# The mean nearest-neighbour distance of AlBAsN (P-6m2) as a function of pressure

The aim is to find, by calculation with PET-OMAD-S+D3(BJ) in UPET 0.3.1, the pressure for which the mean nearest-neighbour distance of AlBAsN (P-6m2) equals 1.8666 Å within 0.0004 Å. Calculations are available at 0, 1.5, 3 and 4.5 GPa and at no other settings.

The search opens with a run at 1.5 GPa, which gives 1.8677 Å. With the current result too high, the next step follows from the fact that pressure usually brings the atoms closer together. That step is 4.5 GPa, and its value is 1.8634 Å. The runs at 1.5 GPa and 4.5 GPa fall on either side of the target. Accordingly, the next run is placed at 3 GPa, and it yields 1.8664 Å. This lies within the tolerance of the target, and the search ends after three runs.